The question is which share of Zn replaced by Mg brings the formation energy of ZnCN2 (I-42d) to −0.49 eV/atom, within 0.02 eV/atom. Calculations with HSE06 in VASP answer it. The set of possible settings is limited to 0, 25, 50, 75 and 100 %.

Starting at 50 % yields −0.37 eV/atom. That is too high. The direction is not yet clear, so a second run follows at 100 %. It gives −0.61 eV/atom. The linear estimate from the last two runs is about 75 %. The closest setting on offer is 75 %. The result is −0.49 eV/atom. The result lies within the tolerance. No further runs are needed.

Run log, in order of execution:

```
share replaced (%)  formation energy (eV/atom)
50                                       −0.37
100                                      −0.61
75                                       −0.49
```